The question was which of 12 crystals that contain calcium came to a volume per atom of 30.7 Å³, within 0.7 Å³. Candidates were calculated one after the other with SevenNet-0 in SevenNet 0.13.0. Candidates, with their mean atomic mass already known:

| candidate | mean atomic mass (u) |
|---|---|
| Ca2LaRuO6 (C2/m) | 42 |
| CaSbBr (Fmmm) | 81 |
| CaTi4O8 (R-3m) | 28 |
| Ca2LiAl3 (C2/m) | 28 |
| CaSi (Cmcm) | 34 |
| SrCaZrSnO6 (P4mm) | 43 |
| Ca3FeN3 (P6_3/m) | 31 |
| BaCaO4 (Cmmm) | 40 |
| SrCaPBr (P4/mmm) | 60 |
| Ca2VFeO6 (P4/mmm) | 28 |
| Ca2ZrHfO6 (P4/mmm) | 45 |
| CaMnC2O6 (R-3) | 22 |

Previous results for crystals that contain calcium had shown that the volume per atom was mostly larger where the mean atomic mass was higher. This was used to pick candidates.

A first calculation on CaTi4O8 gave a volume per atom of 13.4 Å³. To bring the value up toward the target, a higher mean atomic mass was tried: CaSbBr, at 81 u, which gave 30.3 Å³. Its result lay within the tolerance, so this was the crystal looked for. The search ended after two runs.